## Which of the crystals that contain scandium has the transverse speed of sound we want

Which of 11 crystals that contain scandium has a transverse speed of sound of 2.702 km/s, to within 0.090 km/s? To find out, the transverse speed of sound is calculated for one candidate at a time with HSE06 in the unnamed code. Each candidate comes with a known mean atomic mass, listed here:

| candidate | structure | mean atomic mass (u) |
|---|---|---|
| Mg2Sc6N | Fm-3m | 37 |
| MgScCu2 | Heusler | 49 |
| YScCO | P6_3mc | 40 |
| Sc2TaNbO8 | P2 | 41 |
| ScIn2Cu3O6 | C2/m | 47 |
| YScO3 | Pmn2_1 | 36 |
| La3ScO | Pm-3m | 96 |
| ScWO4 | Cmmm | 49 |
| MgSc3O | Pm-3m | 35 |
| ScAgS2 | P3m1 | 54 |
| Sc4GaN5 | R-3m | 32 |

The choice is guided by what earlier results show for crystals that contain scandium: those with a higher mean atomic mass mostly have a lower transverse speed of sound.

First up is La3ScO: its transverse speed of sound comes out at 2.312 km/s.

The last result is too low. Going to a lower mean atomic mass means MgScCu2, with 49 u, and its result is 2.696 km/s.

With that result, the search has found its crystal, after two runs.